The task is to find the pressure at which Be (hcp) has a longitudinal speed of sound of 13.527 km/s, within 0.020 km/s. Calculations with PBEsol in Quantum ESPRESSO 7.5 provide the answer. For this task, you pick your runs from 0, 1.5, 3, 4.5 and 6 GPa and from nothing else.

A first calculation at 0 GPa gives 13.312 km/s.

The first value is too low, and the setting behind it already lies at the edge of the range. The remaining candidates all lie on one side, and 3 GPa comes next. It yields 13.525 km/s. That meets the target within the tolerance. The search ends here, after two runs.